Biaxial strain in the (001) plane required for a target mean nearest-neighbour distance in NbC (rock salt)

For NbC (rock salt), the biaxial strain in the (001) plane is sought at which the mean nearest-neighbour distance equals 2.2323 Å to within 0.0008 Å. The runs are done with PBE in GPAW. Runs are available only at 0, +0.75, +1.5 and +2.25 %.

The run at 0 % comes first and gives 2.2381 Å.

With the extreme setting, the first result was too high. The search therefore continued on the one remaining side with +0.75 %, which gave 2.2322 Å.

After two runs, the setting +0.75 % gives 2.2322 Å, which meets the target of 2.2323 Å.

The runs, interpolated, put exactly 2.2323 Å at about +0.737 %.